### Search among crystals of space group I4/mmm for a target density

A crystal with a density of 14.9 g/cm³, within 0.4 g/cm³, is sought among 12 crystals of space group I4/mmm. One candidate at a time is calculated with PET-OMat-S in UPET. For all candidates, the mean atomic mass is known in advance, as listed below.

| candidate | mean atomic mass (u) |
|---|---|
| Al3Cu | 36.12 |
| Pd5Pt3 | 139.67 |
| CaIn | 77.45 |
| TlPd3 | 130.91 |
| LaMo2B2 | 70.49 |
| Fe4Co3Ni | 57.36 |
| Sc2BC2 | 24.95 |
| Al4Co | 33.37 |
| Co3Pt2Si10 | 56.52 |
| TiW2 | 138.52 |
| BaCrSb2 | 108.21 |
| YAl8Ni4 | 41.50 |

We rely on a trend found in earlier results for crystals of space group I4/mmm. A higher mean atomic mass there mostly comes with a higher density. This trend informs which candidate to try.

The search starts with Al3Cu, which gives 4.0 g/cm³. This result is too low, so the next candidate should have a higher mean atomic mass. It is Pd5Pt3, with a mean atomic mass of 139.67 u, and gives 15.1 g/cm³. The crystal therefore meets the target. No further candidates were examined.